**Protocol: finding a chosen minimum direct gap within a set of crystals that contain aluminium**

This experiment searches 8 crystals that contain aluminium for a minimum direct gap of 1.020 eV, allowing 0.100 eV either way. Each candidate is calculated separately with r2SCAN, using VASP. Before the search starts, the volume per atom of the candidates is already available from earlier calculations. The values are collected here.

| candidate | structure | volume per atom (Å³) |
|---|---|---|
| La2YAlO6 | R-3 | 13.040 |
| Sc2Al3InN6 | Cm | 10.170 |
| BaTiAl2O6 | I-42m | 10.549 |
| YAl2GaN4 | C2/m | 10.216 |
| AlPSe4 | I-4 | 26.749 |
| Al2Si2O7 | C2/c | 10.511 |
| Al6GaSbAs6 | Cm | 23.731 |
| AlAgTe2 | P-4m2 | 30.665 |

Among crystals that contain aluminium, a larger volume per atom has mostly gone together with a smaller minimum direct gap in earlier results. The search uses this as a guide. We start with Al2Si2O7. Its minimum direct gap comes out as 6.076 eV. Because the last result exceeds the target, AlAgTe2 is taken next for its larger volume per atom of 30.665 Å³. Its result is 1.056 eV. This value satisfies the tolerance, and the search among the crystals stops with this one.